Finding the biaxial strain in the (010) plane that gives HfO2 (P2_1/c) a chosen minimum direct gap

Our task is to find the biaxial strain in the (010) plane for which the minimum direct gap of HfO2 (P2_1/c) comes to 4.31 eV, allowing a deviation of 0.01 eV. The calculations are done with PBE in the unnamed plane-wave code. The calculations can only be run at the following settings: -4.5, -3, -1.5 and 0 %.

A first run at 0 % returns 4.11 eV.
With the starting setting at one extreme and its result too low, the remaining options all lay in one direction. Following that direction, −1.5 % was run next and gave 4.14 eV.
We are closer but not there yet. Continuing in the same direction to −4.5 %, we find 4.31 eV.
That is close enough to the target of 4.31 eV, and no further runs were needed. In total the search took three runs.